# The mean nearest-neighbour distance of AlP (wurtzite) as we varied the biaxial strain in the (0001) plane

We wanted to find the biaxial strain in the (0001) plane at which AlP (wurtzite) had a mean nearest-neighbour distance of 2.3377 Å, give or take 0.0020 Å. For that we ran LDA in CP2K. Only the settings -2.25, -1.5, -0.75 and 0 % are admissible for the calculations.

To begin with we ran at -2.25 %, and the result was 2.3170 Å. At this point the value was too low. We knew that stretching a crystal usually moves its atoms apart, so we moved to -0.75 %, which gave 2.3377 Å. That fell inside the tolerance, and we were done after two runs.